## The formation energy of crystals that contain magnesium and the search for a target value

To find the crystal among 10 crystals that contain magnesium whose formation energy is -1.332 eV/atom, within 0.060 eV/atom, the candidates were calculated one by one with the unnamed plane-wave code at the PBEsol level.

Each candidate is listed below together with its mean atomic mass, which was known in advance.

| candidate | structure | mean atomic mass (u) |
|---|---|---|
| MgCd3Se2S2 | Cmm2 | 73 |
| Mg5Se2S3 | R3m | 38 |
| Mg5Cu2O7 | C2/m | 26 |
| Mg4AgAu3 | Im-3m | 100 |
| MgCd3SiSnO8 | R3m | 45 |
| MgCdHg3Se5 | Imm2 | 113 |
| Mg2GaAgSe4 | I-42m | 68 |
| Mg5CdTe6 | P31m | 83 |
| MgGaInSnN4 | Pm | 48 |
| MgPb5Te3Se3 | P3m1 | 140 |

For crystals that contain magnesium, earlier results indicate that a higher mean atomic mass usually goes together with a higher formation energy. This helped in deciding which candidate to try.

1. The first calculation was done for Mg5CdTe6, and the result is -0.751 eV/atom.
2. The result is too high, which points to a lower mean atomic mass. The next candidate is therefore MgGaInSnN4, with a mean atomic mass of 48 u, and it gives -0.318 eV/atom.
3. This does not fit the rule of thumb, since the result for MgGaInSnN4 is further from the target, which means that more than the mean atomic mass is involved, and the search continues. Since the result is too high, I chose a crystal with a lower mean atomic mass next, namely Mg5Cu2O7 (26 u), and it gives -2.096 eV/atom.
4. The last two results give a straight line that reaches the target at a mean atomic mass of roughly 35 u, and Mg5Se2S3, whose mean atomic mass of 38 u is nearest among those left, gives -1.331 eV/atom.

Since this result lies within the tolerance, this crystal is the one being looked for, and the search was complete after four runs.